Aim: find the pressure at which the lattice thermal conductivity at 300 K of GaN (wurtzite) reaches 238.90 W/(m K), within 4.00 W/(m K). Calculations with PET-MAD-S 1.6 in UPET answer this. Runs are possible only at 0, 4, 8 and 12 GPa.

The first run, at 0 GPa, gives 215.19 W/(m K). The value from the first run is too low. That run used an extreme setting, so only one direction is left. We take 4 GPa next. The result is 240.93 W/(m K). This matches 238.90 W/(m K) within the tolerance. The search stops after two runs. Exactly 238.90 W/(m K) lies at about 3.68 GPa, interpolated between the runs.